At which biaxial strain in the (0001) plane does the mean nearest-neighbour distance of Cd2TeS (P3m1) come to 2.6150 Å, within 0.0010 Å? This is answered with calculations using Stillinger-Weber in LAMMPS. The choice is limited to 0, +1, +2 and +3 %, because runs were possible only at these settings.

At 0 %, the first calculation gives 2.5992 Å. Up to this point the value was too low. It is known that stretching a crystal usually moves its atoms apart, so the search moved to +2 % and obtained 2.6152 Å. The result lies close enough to 2.6150 Å to count as a match, and the search stopped here. Exactly 2.6150 Å would lie at about +1.98 %, based on interpolation between the runs.